Calculations with MACE at the MACE-MPA-0 level are applied to 8 crystals that contain magnesium, one at a time, to find a crystal whose elastic constant C12 is 84.2 GPa within 3.0 GPa.

For each of the candidates, the volume per atom has already been calculated in earlier work, and these values are collected in the table below.

| candidate | structure | volume per atom (Å³) |
|---|---|---|
| MgAg2SiO4 | I-4 | 13.62 |
| MgGa6Ir6 | P6/mmm | 16.14 |
| MgTe | NiAs type | 26.61 |
| MgAlAu | half-Heusler | 20.24 |
| Mg3CuO4 | Pm-3m | 9.59 |
| Mg4Ta2Se9 | P-3c1 | 23.73 |
| Mg3AsP | P-3m1 | 20.79 |
| Mg2ZrTiO6 | R3 | 11.32 |

Among crystals that contain magnesium, earlier results indicate that a larger volume per atom mostly goes together with a lower elastic constant C12, which served as a guide in selecting the next candidate.

MgTe is taken as the first candidate and yields 34.8 GPa.

As the result falls short of the target, the search turns to a crystal with a smaller volume per atom, namely MgAlAu (20.24 Å³), and obtains 50.8 GPa.

Since the target is undershot, the next candidate is MgGa6Ir6, whose volume per atom is smaller at 16.14 Å³, and it returns 142.5 GPa.

Taken together, the results obtained so far and the rule that guided the search place the desired crystal at a volume per atom between 16.14 Å³ and 20.24 Å³, yet none of the untried candidates falls within that window. The closest value came from MgAlAu, at 50.8 GPa.